This search goes through 10 crystals of three elements to find one with a minimum direct gap of 1.56 eV, within 0.10 eV. Candidates are calculated one by one with r2SCAN, using the unnamed code. The table below lists the mean atomic mass of each candidate, which is already known.

| candidate | structure | mean atomic mass (u) |
|---|---|---|
| Sr2MgS3 | P-3m1 | 49.29 |
| Cd2P2O7 | C2/m | 36.25 |
| MgZn3O4 | R3m | 35.56 |
| Sc2TeS2 | Immm | 56.33 |
| HgCdTe2 | Pmn2_1 | 142.05 |
| TiSiO4 | P2_1 | 23.32 |
| Sr2NF | Fd-3m | 52.06 |
| Mg2V2O7 | C2/m | 23.86 |
| ZnCdTe2 | R3m | 108.25 |
| ScInO3 | Pmn2_1 | 41.55 |

The choice is guided by earlier results for crystals of three elements. In these, the crystals with a higher mean atomic mass mostly have a smaller minimum direct gap.

We start with Cd2P2O7, which gives 4.30 eV. The result is above the target. The next choice is a crystal with a higher mean atomic mass: ZnCdTe2, at 108.25 u. It gives 1.22 eV. This is too low, so the next candidate should have a lower mean atomic mass. We take Sc2TeS2, whose mean atomic mass is 56.33 u. It gives 1.55 eV. This matches the target of 1.56 eV within the tolerance, so this crystal is the one we are looking for.